Among 11 crystals that contain gallium, the aim was to find one with a minimum direct gap of 1.94 eV, within 0.08 eV. Each candidate was calculated separately with r2SCAN+D3(BJ) in VASP. The table below lists the volume per atom of each candidate, taken from earlier calculations.

| candidate | volume per atom (Å³) |
|---|---|
| Ga3SbAsP (Imm2) | 23.43 |
| Ga8Te3Se3S2 (Pm) | 25.92 |
| GaN (zinc blende) | 11.34 |
| GaH2N (P3m1) | 10.16 |
| Ga4TeSe3 (P3m1) | 25.96 |
| AlGaInSb3 (P3m1) | 30.68 |
| GaIn3Se2S2 (R3m) | 26.59 |
| Ga2In6Te3Se5 (Pm) | 30.73 |
| Ga5InS6 (Cm) | 22.23 |
| GaP (zinc blende) | 19.99 |
| Ga2Ge4O11 (P-1) | 14.16 |

Earlier results showed a trend for crystals that contain gallium: those with a larger volume per atom mostly had a smaller minimum direct gap. This guided which candidate was tried.

1. I started with Ga4TeSe3, which gave 1.01 eV.
2. To bring the value up, a candidate with a smaller volume per atom was needed. The choice was GaP, at 19.99 Å³, and its result was 2.45 eV.
3. From a straight line through the last two results, the target corresponded to a volume per atom of about 22.10 Å³. Among the candidates left, Ga5InS6 was nearest at 22.23 Å³. Its result was 1.99 eV.

This matched the target of 1.94 eV, and the search was stopped.